At which pressure does the minimum direct gap of Si3N4 (P6_3/m) reach 7.221 eV, within 0.009 eV? Calculations with r2SCAN0 in the unnamed plane-wave code answer this. Before these calculations, the structures had been relaxed with PBEsol. Keep in mind that the crystal can be computed at 0, 3, 6 and 9 GPa only.

The search begins with a run at 9 GPa, which gives 7.287 eV. Next comes 6 GPa, which gives 7.245 eV. It is chosen because the first run, made at the extreme setting, gave a value that was too high, so only settings on the opposite side are left to try.

The linear estimate from the last two runs is about 4.3 GPa. The closest setting we can use is 3 GPa, and there the result is 7.200 eV. The search ends without a match. The results for 3 GPa and 6 GPa, which sit next to each other among the available settings, lie on either side of 7.221 eV, and neither is within the tolerance. The best of them is 3 GPa with 7.200 eV. A straight line between them meets the target near 4.4 GPa.